## Share of Al replaced by Ga as a handle on the formation energy of Al2O3 (R-3c)

The task is to find the share of Al replaced by Ga that brings the formation energy of Al2O3 (R-3c) to -2.086 eV/atom, within 0.060 eV/atom, using SevenNet-l3i5 in SevenNet 0.13.0. Our options for the calculation are 0, 25, 50, 75 and 100 %. Any answer has to be one of these.

The first run, at 50 %, gives -2.411 eV/atom. This falls short of the target. One result alone doesn't tell us which way to go, so a second run at 0 % follows and gives -3.019 eV/atom. If the change were linear, the target would be at about 77 %. Nearest to that is 75 %, and the run there gives -2.114 eV/atom. So we are within the tolerance of the target and can stop here.

Here are all the runs from above, listed in the order they were done.

```
share replaced (%)  formation energy (eV/atom)
50                                      -2.411
0                                       -3.019
75                                      -2.114
```